# Searching crystals of space group Imm2 that contain oxygen for a wanted shear modulus

Which of 13 crystals of space group Imm2 that contain oxygen has a shear modulus of 141.75 GPa, within 4.00 GPa? We calculate the shear modulus for one candidate at a time, with SevenNet-l3i5 in SevenNet.

The table below lists the volume per atom of every candidate, taken from earlier calculations.

```
candidate	volume per atom (Å³)
SrCaHf2O6	13.503
YGaCu2O4	13.461
KAlRu2O6	11.326
Si3SnO8	9.120
MgSc2ZnAl2O8	10.996
HfGa2Cu2SnO8	11.945
LiNbSO	16.095
HfSiGeSnO8	10.719
SiGeSnPbO8	11.085
SrCaNb2O6	13.193
BaSrCuO3	16.324
TiSiGeSnO8	10.209
NbIr2RuO8	11.264
```

In earlier results for crystals of space group Imm2 that contain oxygen, the shear modulus mostly falls as the volume per atom rises, so a larger volume per atom points to a lower shear modulus. This guides our choice.

The first candidate is NbIr2RuO8, with a shear modulus of 65.39 GPa. Since the value is too low, the next candidate has a smaller volume per atom: Si3SnO8 with 9.120 Å³, giving 139.49 GPa. That is close enough to the target of 141.75 GPa, so this crystal is the answer.